Among 12 crystals that contain indium, we want one with a band gap of 1.543 eV, accepting a deviation of up to 0.060 eV. The candidates are run one by one with PBEsol in SIESTA 5.4.2. Before these calculations, the structures had already been relaxed with r2SCAN.

The following table lists the mean atomic mass of each candidate, known before the search.

| candidate | mean atomic mass (u) |
|---|---|
| Cs2InAuI6 (P4/mmm) | 133.9 |
| MgZnGa2In2O8 (Pm) | 41.9 |
| Nb6InSn (Pm-3) | 98.9 |
| GaIn3P4 (Cm) | 67.3 |
| YSc4In3N8 (Pm) | 45.3 |
| In5SbP2N2 (R3m) | 78.6 |
| AlGaIn2N4 (P3m1) | 47.8 |
| ScInO3 (R3m) | 41.6 |
| Sc6In2O (Fm-3m) | 57.3 |
| LuInN2 (I4_1/amd) | 79.5 |
| GaInO3 (P6_3/mmc) | 46.5 |
| In5AuSe8 (F-43m) | 100.2 |

A useful guide comes from earlier results for crystals that contain indium: where the mean atomic mass is higher, the band gap is mostly smaller.

The first candidate is GaInO3, and its band gap comes out as 1.480 eV.

Too low. We therefore moved to a lower mean atomic mass and took YSc4In3N8, with 45.3 u. It yields 0.883 eV.

The result for YSc4In3N8 moved away from the target, against the rule of thumb, so the mean atomic mass is not all that counts. Since the value is too low, we picked ScInO3, which has a lower mean atomic mass of 41.6 u. The result is 2.128 eV.

Since the value is too high, we picked MgZnGa2In2O8, which has a higher mean atomic mass of 41.9 u. The result is 1.562 eV.

This crystal is the one we were looking for, so the search stops here.